Selecting from mercury-doped crystals a crystal of given change in volume per atom

The question is which of 8 mercury-doped crystals has a change in volume per atom of 2.850 %, to within 0.100 %. The change in volume per atom is calculated for one candidate at a time with VASP at the PBEsol level.

Earlier calculations give the distance to the site's neighbours of each candidate, as listed in the table below.

```
candidate   crystal structure                                                               defect  mean distance to neighbours (Å)
Al2Pt            antifluorite                                           Hg-doped, cell of 24 atoms                           2.6854
Ga2InCuO4               P-6m2                                           Hg-doped, cell of 32 atoms                           2.2338
AlSb                     Pa-3                                           Hg-doped, cell of 32 atoms                           2.8052
Ga2SbAs                   R3m                                           Hg-doped, cell of 28 atoms                           2.6620
AlGaIn2Sb4               Pmm2                                           Hg-doped, cell of 32 atoms                           2.7713
BeAuSb                 P6_3mc                                           Hg-doped, cell of 24 atoms                           2.7572
Al2GaP3                  P3m1                                           Hg-doped, cell of 24 atoms                           2.5021
NaI                    I4/mmm  Hg-doped, −1.2% biaxial strain in the (001) plane, cell of 32 atoms                           3.2153
```

Earlier results for mercury-doped crystals show that those with a larger distance to the site's neighbours mostly have a smaller change in volume per atom, and this guides the choice of candidate.

We begin with Hg-doped BeAuSb, which gives 1.087 %. The value lies below the target, and Hg-doped Ga2InCuO4, whose distance to the site's neighbours of 2.2338 Å is smaller, is tried next. The result is 4.050 %. On a linear estimate from the last two results, the target corresponds to a distance to the site's neighbours of roughly 2.4458 Å. The closest remaining candidate is Hg-doped Al2GaP3, at 2.5021 Å, which yields 1.516 %. With three runs completed, the search has to be left unresolved. Its guiding rule and the results to date would place the distance to the site's neighbours of the wanted crystal between 2.2338 Å and 2.5021 Å, a window that none of the candidates not yet tried occupies. The nearest approach was Hg-doped Ga2InCuO4's 4.050 %.